### Target density of GaInAs2 (R-3m): scan over biaxial strain in the (11-20) plane

We searched for the biaxial strain in the (11-20) plane that brought the density of GaInAs2 (R-3m) to 6.657 g/cm³, within 0.009 g/cm³, using r2SCAN calculations in VASP. Runs could be carried out only at -0.75, 0, +0.75 and +1.5 %.

At 0 %, the first calculation gave 6.639 g/cm³.

Because stretching a crystal usually lowers its density, a value that was too low pointed towards -0.75 %. The run at -0.75 % gave 6.686 g/cm³. The results for -0.75 % and 0 % lay on opposite sides of 6.657 g/cm³, and these two settings are next to each other in the list, so no further setting was left to try. Neither result was within the tolerance. The closest was 0 %, giving 6.639 g/cm³, and a straight-line estimate between them came to about -0.29 %.